For TaNbW2 (P2/m), the biaxial strain in the (001) plane is sought at which the density equals 16.002 g/cm³, with a tolerance of 0.030 g/cm³. The values are obtained from calculations with PBEsol in VASP 6.6.1. Results can be obtained at -2, -1, 0, +1 and +2 %, and at no other settings.

The first run, at 0 %, gives 16.173 g/cm³.

The result so far is too high. The relation that stretching a crystal usually lowers its density determines the side on which the search continues, and the calculation at +1 % yields 16.016 g/cm³. The value falls within the accepted tolerance, which brings the search to an end after two runs.